Target: a band gap of 4.1 eV, within 0.2 eV, among 13 crystals that contain oxygen. Each candidate is calculated in turn using HSE06 in VASP.

The table sets out the formation energy of every candidate, as known from earlier calculations.

```
candidate,structure,formation energy (eV/atom)
LaYSi2O7,C2/c,-3.3878
TiSiO4,P2_1,-3.0677
Mg4ZnHgO6,P-3m1,-2.1043
Lu3Si5N9O,Pbcm,-1.6814
MgGa2O4,spinel,-2.2690
Nb2MoO8,Cmm2,-2.4790
Ca2HfTiO6,P4/mmm,-3.3141
Sr3SiO,Pnma,-1.3697
YAsO3,R3m,-2.5516
AlGaO3,R3c,-2.5734
SnSiO4,P321,-2.1435
Zr2SiGeO8,I-4m2,-3.0238
Zn2PbO4,Cmmm,-1.2005
```

Earlier results suggest that, within crystals that contain oxygen, the band gap is mostly smaller where the formation energy is higher. This informs the next choice.

A first calculation, for YAsO3, gives 5.6 eV.

The last result is too high, so a crystal with a higher formation energy comes next: Mg4ZnHgO6, at −2.1043 eV/atom. It gives 2.6 eV.

A linear estimate from the last two results places the target near a formation energy of −2.3279 eV/atom. The closest remaining candidate is MgGa2O4, at −2.2690 eV/atom, which gives 5.1 eV.

A straight line through the last two results puts the target at a formation energy of about −2.2031 eV/atom. Of those left, SnSiO4 comes nearest (−2.1435 eV/atom) and gives 4.1 eV.

Close enough to 4.1 eV, so this crystal is the one looked for.